Here the task is to find the biaxial strain in the (0001) plane that brings the volume per atom of SbI3 (R-3) to 40.93 Å³, with a tolerance of 0.04 Å³. The runs are done with PBE+D3(BJ) in the unnamed code. For this question I work with the settings -0.5, 0, +0.5 and +1 % only, because those are the ones at which a run can be done.

The first run, at 0 %, gives 40.40 Å³. I have a value that is too low. Because stretching a crystal usually gives it more volume, the next setting to try is +0.5 %, and it yields 40.68 Å³. A straight line through the last two runs reaches the target at about +0.95 %. The nearest setting available is +1 %, which gives 40.95 Å³. This is close enough to the target of 40.93 Å³, and the search ends after three runs.